Among 11 crystals of space group I4_1/amd, we look for one whose mean nearest-neighbour distance comes to 3.0599 Å, allowing 0.0500 Å. The mean nearest-neighbour distance is obtained with vdW-DF-cx in SIESTA, candidate by candidate. The table below lists the mean atomic mass of each candidate, which is already known.

```
candidate  mean atomic mass (u)
CaSi2                      32.1
ZrO2                       41.1
NaBiS2                     74.0
Ge                         72.6
SnO2                       50.2
SrSi2                      47.9
Cu2GeO4                    37.7
TiO2                       26.6
Sn                        118.7
HfSiO4                     45.1
In                        114.8
```

Among crystals of space group I4_1/amd, a higher mean atomic mass has mostly gone together with a larger mean nearest-neighbour distance in earlier results, and the search makes use of this. A first calculation, for HfSiO4, yields a mean nearest-neighbour distance of 1.7194 Å. Being too low, the value points to a higher mean atomic mass. Accordingly, Sn (118.7 u) is calculated next, giving 3.0565 Å. Here the target of 3.0599 Å is met, and the crystal in question has been found after two runs.